Which of 11 crystals with the zinc-blende structure that contain arsenic has a lattice parameter a of 6.21 Å, within 0.06 Å? The lattice parameter a is calculated with PBE in VASP 6.6.1, one candidate at a time.

Each candidate's mean atomic mass is known beforehand and listed below.

```
candidate  mean atomic mass (u)
BAs                       42.87
CsAs                     103.92
SbAs                      98.34
PbAs                     141.06
GaAs                      72.32
InAs                      94.87
PtAs                     135.00
AsO                       45.46
AuAs                     135.95
BiAs                     141.95
NbAs                      83.91
```

In earlier results for crystals with the zinc-blende structure that contain arsenic, the lattice parameter a is mostly larger where the mean atomic mass is higher. Candidates are chosen accordingly.

First candidate: GaAs, giving 5.75 Å. Too low, hence a higher mean atomic mass. InAs, at 94.87 u, gives 6.19 Å. The result is within the tolerance, and this crystal is the one sought.